## Matching a wanted density within a set of crystals with the antifluorite structure

We search among 15 crystals with the antifluorite structure for one with a density of 3.934 g/cm³. A difference of 0.400 g/cm³ is allowed. Each candidate is calculated in turn with SevenNet-0 in SevenNet.

The known values of the mean atomic mass are these:

| candidate | mean atomic mass (u) |
|---|---|
| Mg2Ge | 40.41 |
| Ta2Ni | 140.20 |
| Rb2Se | 83.30 |
| Al2Ni | 37.55 |
| Ga2Au | 112.14 |
| K2Se | 52.39 |
| Rb2Te | 99.51 |
| Rb2O | 62.31 |
| Hf2Co | 138.64 |
| V2Ni | 53.53 |
| Ta2Co | 140.28 |
| In2Sn | 116.12 |
| Mg2Si | 25.56 |
| In2Pt | 141.57 |
| Na2Se | 41.65 |

For crystals with the antifluorite structure, earlier results link mean atomic mass and density. Where the mean atomic mass is higher, the density is mostly higher too. This helps us pick candidates.

We start with V2Ni. The result is 6.221 g/cm³.

This is too high. So we pick a crystal with a lower mean atomic mass: Mg2Si, with 25.56 u. It gives 1.977 g/cm³.

The straight line through the last two results reaches the target at a mean atomic mass of about 38.46 u, and Al2Ni (37.55 u) is closest among those left. It gives 4.196 g/cm³.

The result is close enough to 3.934 g/cm³, and the search stops here.